# Locating the volume per atom at which GaAs (zinc blende) attains a target band gap

We determine the volume per atom at which the band gap of GaAs (zinc blende) reaches 4.35 eV to within 0.03 eV, using BHLYP calculations in VASP. Runs are available exclusively at 21.234, 21.686, 22.138, 22.588, 23.041 and 23.493 Å³, and no intermediate settings were examined.

Starting at 23.493 Å³, we obtain 3.46 eV. Because the first run, performed at the limiting setting, fell short of the target, the search is confined to one side, and 23.041 Å³ is evaluated next, yielding 3.66 eV. A straight line through the last two runs reaches the target at approximately 21.48 Å³. The nearest available setting, 21.686 Å³, gives 4.26 eV. The last step moved in the right direction but not far enough, so the next run is at 21.234 Å³, further along. It gives 4.34 eV. The target is reproduced within the tolerance, and the search terminates at this point.